Among 11 crystals that contain lead, a crystal with a minimum direct gap of 2.48 eV within 0.07 eV is sought. The candidates are calculated one after another with PBE in the unnamed plane-wave code.

Values of the formation energy are available from earlier calculations for all candidates and are collected in the table below.

```
candidate	structure	formation energy (eV/atom)
Cs2SnPbI6	P4/mmm	-1.097
Hf2SnPbO6	Amm2	-2.480
CaTi2PbO6	P4/mmm	-2.677
MgZn2PbTe4	P-4m2	-0.462
SrHf2PbO6	Amm2	-2.898
SrPbBi4O8	Amm2	-1.330
BaSrZrPbO6	Pmm2	-2.444
MgNb2Pb3O9	P-3m1	-2.074
GaPb2SbO6	P4/mmm	-1.299
ScPb2BiO6	Fm-3m	-1.545
ZrSn2Pb3O9	P-3m1	-1.710
```

The choice of candidates was guided by earlier results for crystals that contain lead, according to which those with a higher formation energy mostly show a smaller minimum direct gap.

The first crystal examined is Cs2SnPbI6, and its minimum direct gap is 0.87 eV. This result is too low, so a crystal with a lower formation energy is taken next: Hf2SnPbO6, with a formation energy of -2.480 eV/atom. It gives 2.51 eV. At 2.51 eV, Hf2SnPbO6 lies within the tolerance, and two runs were required to find it.